We have 10 crystals that contain tantalum and want the one whose density is 15.45 g/cm³, give or take 0.30 g/cm³. Using r2SCAN in VASP, we compute the density candidate by candidate.

Each candidate's mean atomic mass is known in advance, and the table lists it.

```json
[
  {"candidate": "HfTaSi3Ge", "structure": "Cm", "mean atomic mass (u)": 86},
  {"candidate": "TaNbP2O10", "structure": "Pm", "mean atomic mass (u)": 35},
  {"candidate": "BaTa2Al2Pb3O12", "structure": "I4mm", "mean atomic mass (u)": 68},
  {"candidate": "Ta3RuO8", "structure": "R-3", "mean atomic mass (u)": 64},
  {"candidate": "Ta3WC2", "structure": "P-3m1", "mean atomic mass (u)": 125},
  {"candidate": "CsLaTaFeO6", "structure": "F-43m", "mean atomic mass (u)": 60},
  {"candidate": "TaV3B4", "structure": "Imm2", "mean atomic mass (u)": 47},
  {"candidate": "HfTaW2N4", "structure": "Pmm2", "mean atomic mass (u)": 98},
  {"candidate": "TaNbN2", "structure": "Amm2", "mean atomic mass (u)": 75},
  {"candidate": "HfTaWC3", "structure": "I4mm", "mean atomic mass (u)": 97}
]
```

We can use a trend from earlier results. For crystals that contain tantalum, the density is mostly higher where the mean atomic mass is higher.

1. Starting with HfTaWC3, we get 14.27 g/cm³.
2. That is too low, so next we take a crystal with a higher mean atomic mass: HfTaW2N4, whose mean atomic mass is 98 u. It gives 15.20 g/cm³.

That matches 15.45 g/cm³ within the tolerance, so this crystal is our answer.